Finding the strain along [1-100] under uniaxial stress that gives MoS2 (P6_3/mmc) the wanted mean nearest-neighbour distance

So here's the problem: for MoS2 (P6_3/mmc), what strain along [1-100] under uniaxial stress gives a mean nearest-neighbour distance of 2.402 Å, to within 0.001 Å? We'll work it out with rev-vdW-DF2 calculations in Quantum ESPRESSO. We can only run the calculation at a fixed set of settings, namely -3, -2, -1 and 0 %.

Our first setting is 0 %, and it gives 2.410 Å.
The current value is too high. It is known that stretching a crystal usually moves its atoms apart. Following that, the next setting is −1 %, with a result of 2.402 Å.
This is close enough to the target of 2.402 Å, and we can stop.